Matching a required ionisation energy within a set of films that contain lithium

We are looking for an ionisation energy of 6.3 eV, within 0.1 eV, among 14 films that contain lithium. The ionisation energy is calculated for one crystal at a time, with PBE in the unnamed code.

The table below lists the band gap of each candidate, known from earlier calculations.

| candidate | crystal structure | film | band gap (eV) |
|---|---|---|---|
| Li5Zn7In2P7(110) | – | 14 Å, In at the surface | 0.8 |
| Li2Se(111) | antifluorite | 17.4 Å | 3.2 |
| LiGaTe2(11-20) | R3m | 15.4 Å | 0.4 |
| CaLiAs(10-10) | P-62m | 12.4 Å | 0.8 |
| Li2GeO3(100) | Cmc2_1 | 14.5 Å | 3.6 |
| SrLiSbS3(001) | P2_1/c | 12.1 Å | 1.8 |
| Li2TaSbO6(11-20) | R-3 | 5.2 Å | 2.5 |
| LiZnP(110) | half-Heusler | 14.2 Å | 1.1 |
| Li4CuAgSb2(11-20) | R3m | 4.6 Å | 0.4 |
| Li2PdO2(010) | Immm | 3.8 Å | 1.3 |
| LiCuS(11-20) | P6_3/mmc | 3.9 Å | 2.4 |
| Li3PSe2S2(100) | P-42_1m | 6.2 Å | 2.4 |
| Li4CdP2(11-20) | R-3m | 4.4 Å | 1.4 |
| Ca4LiGaAs4(010) | Cm | 4.2 Å | 1.0 |

For films that contain lithium, earlier results show the band gap and the ionisation energy mostly rising together, so a larger band gap suggests a higher ionisation energy. That guides our choice.

1. Starting with Li4CdP2(11-20), we get 3.8 eV.
2. This is too low, so a crystal with a larger band gap is chosen next: Li2GeO3(100), with a band gap of 3.6 eV. It gives 6.2 eV.

The result is close enough, so the search can stop here with this crystal.